## Search over pressure for a target minimum direct gap of RuO4 (C2/c)

We look for the pressure that brings the minimum direct gap of RuO4 (C2/c) to 3.835 eV, to within 0.010 eV, with HSE06+D3 calculations run in VASP. The available settings are 0, 1, 2 and 3 GPa, and no others.

At 0 GPa, the first result is 3.927 eV.

Since the first run, at an extreme setting, came out too high, the search can only move in one direction. 1 GPa is next and yields 3.840 eV. That meets the target 3.835 eV within the tolerance. Search complete after two runs.